**Adjusting pressure to reach a target density in MgZnSe2 (R3m)**

Using PBEsol in VASP, runs on MgZnSe2 (R3m) are made at several values of pressure until the density comes to 4.36 g/cm³, within 0.02 g/cm³. It should be recorded that runs were possible at 0, 1.5, 3, 4.5 and 6 GPa and at no other settings.

The series began at 0 GPa, with a result of 4.24 g/cm³. The present result is too low, and because pressure raises the density, the appropriate side of the range is clear. The next run, at 3 GPa, returned 4.45 g/cm³. A linear estimate from the last two results places the target near 1.7 GPa. The run at 1.5 GPa, the closest setting available, gave 4.35 g/cm³. This result falls within the accepted tolerance around the target of 4.36 g/cm³. No further setting was tested.